# Tuning the density of KNbCu2Se4 (Ama2) by pressure

Calculations with PET-OMat-S in UPET 0.3.1 serve to establish the pressure at which KNbCu2Se4 (Ama2) attains a density of 4.96 g/cm³, within 0.05 g/cm³. The available runs are restricted to the settings 0, 1, 2 and 4 GPa.

Starting at 1 GPa, the calculation returns 4.67 g/cm³.

It is known that pressure raises the density. With the present value too low, the appropriate next setting is 2 GPa, and it gives 4.84 g/cm³.

Moving further in the same direction, to 4 GPa, gives 5.10 g/cm³, since the previous step was insufficient.

No available setting reproduces the target of 4.96 g/cm³ within the tolerance. It lies between the results for the neighbouring settings 2 GPa and 4 GPa, of which 2 GPa is closer, with 4.84 g/cm³. Linear interpolation between the two gives about 2.9 GPa.